Which of the crystals that contain silicon meets a target minimum direct gap

Target: a minimum direct gap of 1.1 eV, within 0.1 eV. Candidates: 10 crystals that contain silicon. Method: optB88-vdW in SIESTA, one calculation per candidate. Before these calculations, the crystal structures were relaxed with PBEsol. Already known for all candidates is the mean atomic mass, listed below.

```
candidate      structure  mean atomic mass (u)
Si2GeN4           P2_1/m                    26
ZrHf2Si3N8            P1                    46
ZnSiN2               R3m                    30
SiGeO4              Cmmm                    27
Sr4AlGa3Si4H4       P3m1                    44
Ge2SiN4              R3m                    33
HfTi2SiO8           P2/m                    36
BaSi2               Pnma                    64
HfSi2GeSn2N8          Cm                    47
SrSi2               Pnma                    48
```

For crystals that contain silicon, earlier data suggest the mean atomic mass and the minimum direct gap mostly move in opposite directions: a higher mean atomic mass usually means a smaller minimum direct gap. This steers the search. Candidate one is Ge2SiN4, and it gives 1.9 eV. That is too high, so a crystal with a higher mean atomic mass is next: Sr4AlGa3Si4H4, whose mean atomic mass is 44 u. It gives 1.1 eV. This crystal fits the target, and the search ends here.